**Searching crystals of three elements for a chosen minimum direct gap**

We look for a minimum direct gap of 2.27 eV, within 0.20 eV, among 9 crystals of three elements. Each candidate is calculated separately. The method is GLLB-SC, the program GPAW. Before these calculations, all structures had been relaxed with PBE. The mean atomic mass is already known for every candidate. The table lists it.

```
candidate          mean atomic mass (u)
MoTe3O12 (R-3)                    41.92
AgBiO2 (P6_3/mmc)                 87.21
BaPI (Cc)                         98.40
ZnWO4 (P2/c)                      52.20
Na2CO3 (C2/m)                     17.66
Zr3GeO8 (I-42m)                   39.52
GeSnTe2 (R3m)                    111.63
Hf3PtS8 (R-3m)                    82.25
Si3Ge3N8 (Pm)                     29.59
```

We choose the next candidate with a rule from earlier results. For crystals of three elements, the minimum direct gap is mostly smaller when the mean atomic mass is higher. Our first choice is Si3Ge3N8. The calculated minimum direct gap is 4.98 eV. This lies above the target. So we move to a higher mean atomic mass. ZnWO4 has 52.20 u and gives 4.87 eV. The result is too high. A crystal with a higher mean atomic mass should help. We choose AgBiO2, at 87.21 u, and get 3.01 eV. A linear estimate through the two most recent results gives a mean atomic mass of about 101.14 u. Of the candidates still available, BaPI lies nearest at 98.40 u, and its result is 1.12 eV. The search ends here without a match. From the results so far and the rule behind the search, the wanted crystal should have a mean atomic mass between 87.21 u and 98.40 u. No untried candidate falls in that range. The closest result was that of AgBiO2, at 3.01 eV.